**A target mean nearest-neighbour distance among crystals of three elements**

Calculations with PBE+D3 in SIESTA 5.4.2 are run on one candidate at a time to find which of 16 crystals of three elements has a mean nearest-neighbour distance of 2.655 Å, within 0.040 Å. The mean atomic mass of each candidate is already known and is listed below.

| candidate | mean atomic mass (u) |
|---|---|
| Al3InAs4 (P-43m) | 62 |
| ZnCd3S4 (P-43m) | 66 |
| BaSnS2 (P2_1/c) | 80 |
| Na2SiO3 (Cmc2_1) | 20 |
| HgCdSe2 (P-4m2) | 118 |
| CaCO3 (R-3c) | 20 |
| Mg2SiO4 (spinel) | 20 |
| NaAlO2 (R-3m) | 20 |
| AlIn2N3 (P3m1) | 50 |
| Hg6PbS7 (R3m) | 117 |
| BaMg2Sb2 (P-3m1) | 86 |
| SrSnO3 (Pnma) | 51 |
| Mg2SiO4 (P-3m1) | 20 |
| LiAuO (I4/mmm) | 73 |
| Mg4TeSe3 (P-43m) | 58 |
| LaIO (P4/nmm) | 94 |

The choice is guided by earlier results for crystals of three elements: where the mean atomic mass is higher, the mean nearest-neighbour distance is mostly larger too.

Candidate one is Al3InAs4: 2.509 Å. That is too low. The next candidate has a higher mean atomic mass: LiAuO (73 u), which gives 1.979 Å. The rule of thumb fails for LiAuO, whose result lies further from the target. The mean atomic mass is not the only factor. The search goes on. As the value is below the target, HgCdSe2 is chosen next for its higher mean atomic mass of 118 u. It yields 2.643 Å. The result is close enough to the target, and the search among crystals stops here.